## Finding the pressure that gives Cu2HgSiS4 (I-42m) a chosen lattice parameter a

The question is at which pressure the lattice parameter a of Cu2HgSiS4 (I-42m) reaches 5.381 Å. A tolerance of 0.006 Å is allowed. Calculations with PBEsol in VASP answer it. The search is limited to the settings 0, 2, 4, 6 and 8 GPa.

The search begins at 0 GPa. This gives 5.421 Å.

The value so far is too high. We know that pressure usually shortens the lattice parameters. The next setting is therefore 2 GPa. It gives 5.385 Å. This meets the target. The answer is 2 GPa, with 5.385 Å. The search took two runs.